# Finding a crystal with a target minimum optical phonon frequency among crystals of space group P3m1 that contain nitrogen

The task is to find a minimum optical phonon frequency of 122 cm⁻¹, within 4 cm⁻¹, among 12 crystals of space group P3m1 that contain nitrogen. Candidates are calculated one at a time using PET-OMat-S+D3(BJ) in UPET.

We start from the mean atomic mass of each candidate, already available and shown below.

| candidate | mean atomic mass (u) |
|---|---|
| YScAlN3 | 33.81 |
| SiGeN2 | 32.18 |
| GaInN2 | 53.14 |
| YScInN3 | 48.45 |
| ZnGeN2 | 41.51 |
| AlGa2In3N6 | 49.58 |
| ScAlGaN3 | 30.61 |
| MgSnN2 | 42.76 |
| ScInN2 | 46.95 |
| GaAlN2 | 31.18 |
| YScGaN3 | 40.93 |
| ZnCdNCl | 56.81 |

Earlier results for crystals of space group P3m1 that contain nitrogen show that those with a higher mean atomic mass mostly have a lower minimum optical phonon frequency. This guides the choice of candidates. Starting with YScAlN3, we obtain 147 cm⁻¹. To bring the value down, the next candidate has a higher mean atomic mass. This is ZnGeN2 at 41.51 u, giving 120 cm⁻¹. The result is close enough to 122 cm⁻¹, and this crystal completes the search.